**Finding a target band gap among crystals that contain selenium**

Among 11 crystals that contain selenium, one with a band gap of 1.3 eV, within 0.1 eV, was sought. Each candidate was calculated in turn with GLLB-SC in GPAW. The crystal structures had been relaxed with r2SCAN before these calculations. The following table lists the mean atomic mass of each candidate, which was known before any calculation.

| candidate | structure | mean atomic mass (u) |
|---|---|---|
| CaMg2CdSe4 | Cm | 64.6 |
| Cd6Te4SeS | P3 | 108.0 |
| Zn3PbTe2Se2 | Pm | 102.1 |
| Tl3AsSe2S | Cm | 125.4 |
| Cd4TeSe2S | Cm | 95.9 |
| Mg3HgSe2S2 | Cm | 61.9 |
| ZnCd5Se6 | P3m1 | 91.8 |
| Pb6TeSe3S2 | P2 | 139.3 |
| Ca2TeSe | R3m | 71.7 |
| Al2Se3 | I4_1md | 58.2 |
| Pb6Te3Se2S | Cm | 151.3 |

For crystals that contain selenium, earlier results indicated that the band gap is mostly smaller where the mean atomic mass is higher. This was used to pick candidates. The search started from Mg3HgSe2S2, which gave 2.6 eV. To bring the value down, a higher mean atomic mass was needed. Cd4TeSe2S, with a mean atomic mass of 95.9 u, came next and gave 1.0 eV. From the last two results, a straight line pointed to a mean atomic mass of about 89.5 u. The remaining crystal closest to this was ZnCd5Se6, with 91.8 u. Its result was 1.4 eV. This crystal met the target of 1.3 eV and was therefore the one sought.